The question here is which pressure gives CeO2 (fluorite) a volume per atom of 12.65 Å³, within 0.09 Å³. I calculated it with PBE in the unnamed plane-wave code. The only settings available for runs are -2, -1, 0, 0.9, 2.1, 4.5, 9, 15, 22.5 and 30 GPa.

First run: 0 GPa, result 13.60 Å³. The result so far is too high. Since pressure lowers the volume per atom, I moved to 4.5 GPa, which gives 13.27 Å³. The linear estimate from the last two points is about 12.95 GPa. I ran the closest available setting, 15 GPa, and got 12.64 Å³. That is close enough to 12.65 Å³, so I ended the search here.